### Tuning the minimum direct gap of InSb (wurtzite) by thickness of a film with (10-10) faces

At which thickness of a film with (10-10) faces does the minimum direct gap of InSb (wurtzite) reach 0.73 eV, within 0.05 eV? Calculations with LDA in VASP 6.6.1 answer this. The available settings are limited to 3.9, 7.9, 11.8 and 15.7 Å.

The first run, at 15.7 Å, gives 0.37 eV.
Run one, at the end of the available range, fell short of the target. This left settings on a single side only. The next choice was 11.8 Å, with a result of 0.55 eV.
The direction was correct, the step too short. A run at 3.9 Å gives 1.38 eV.
The target lies between the results at 3.9 Å and 11.8 Å, so the next run is at 7.9 Å. It gives 0.71 eV.
This lies within the tolerance of the target, so the search ends.